### Selecting one of the crystals that contain sulfur by its minimum direct gap

Among 15 crystals that contain sulfur, we look for one with a minimum direct gap of 1.32 eV within 0.08 eV. The minimum direct gap is calculated for one candidate at a time with PBEsol in GPAW. The table below gives the formation energy of each candidate. All values come from earlier calculations.

| candidate | formation energy (eV/atom) |
|---|---|
| Zn2AlCuS4 (I-42m) | -0.833 |
| NaY3TeSeS3 (P-6) | -1.347 |
| MgSc2S4 (spinel) | -1.843 |
| ScCdPS (R3m) | -0.828 |
| TiSn3S8 (R-3m) | -0.623 |
| AgBi2S3Cl (P2_1/m) | -0.466 |
| Cd2SeSO8 (Amm2) | -1.157 |
| NaLiS2 (P3m1) | -0.878 |
| CuInS2 (P3m1) | -0.450 |
| MgZn4CdS6 (C2) | -0.888 |
| ScInAg2S4 (P222_1) | -0.775 |
| K2BaS2 (P-3m1) | -1.457 |
| Na4ZnCdS4 (I222) | -0.945 |
| CdAg2SiS4 (I-42m) | -0.458 |
| Zn2HgSe2S (I-4m2) | -0.543 |

We rely on a trend found in earlier results for crystals that contain sulfur. A higher formation energy there mostly comes with a smaller minimum direct gap. This trend informs which candidate to try.

Candidate 1 is Zn2AlCuS4. Its minimum direct gap is 1.69 eV. Since the value is too high, Zn2HgSe2S is taken next for its higher formation energy of -0.543 eV/atom. The result is 0.41 eV. A linear estimate from the last two results places the target near a formation energy of -0.749 eV/atom. The closest remaining candidate is ScInAg2S4, at -0.775 eV/atom, which gives 1.29 eV. This crystal is the one that was sought. Its value matches the target of 1.32 eV within the tolerance.